Of 11 crystals that contain tin, one is sought whose formation energy comes to -0.48 eV/atom, within 0.08 eV/atom. Each candidate is calculated in turn with PBEsol in VASP 6.6.1.

The following table lists the mean nearest-neighbour distance for every candidate, taken from earlier calculations.

| candidate | mean nearest-neighbour distance (Å) |
|---|---|
| K4SiSnO6 (P2_1/m) | 2.09 |
| Ge2SnSe3 (P4/mmm) | 2.80 |
| Mo6SnS8 (R-3) | 2.42 |
| Sc3SnB (Pm-3m) | 2.49 |
| Co3Sn2SeO (R3m) | 2.15 |
| HfCd2SnO6 (Cm) | 2.06 |
| Zn3SnS4 (Cmmm) | 2.54 |
| Ge2Sn3C (I-4m2) | 2.45 |
| Ag2AuSn (P-6m2) | 2.89 |
| ZnSnO3 (Pnma) | 2.02 |
| Ba2TaSnO6 (R-3m) | 2.20 |

Earlier results for crystals that contain tin show that those with a larger mean nearest-neighbour distance mostly have a higher formation energy. This guides the choice among the candidates. The search starts with Mo6SnS8, which gives -0.74 eV/atom. The value is too low. With a larger mean nearest-neighbour distance of 2.49 Å, Sc3SnB is next and gives -0.64 eV/atom. The last two results, joined by a straight line, call for a mean nearest-neighbour distance near 2.60 Å. Among those left, Zn3SnS4 (2.54 Å) is closest. It gives -0.49 eV/atom. Its result meets the target of -0.48 eV/atom within the tolerance, and the search among the crystals ends.